For Ba2SrCaTi4O12 (I4/mmm), the biaxial strain in the (110) plane is varied until the strain normal to the plane is within 0.1 % of 0.7 %. The runs use r2SCAN+rVV10 in the unnamed code. The available settings are limited to -2, -1, +1 and +2 %.

At -2 %, the first calculation gives 1.5 %.

So far the result is too high. It is known that a crystal that is stretched in a plane usually gets thinner across it. This points to -1 % as the next setting, and it gives 0.7 %.

The result lies close enough to the target of 0.7 %, so no further run is needed.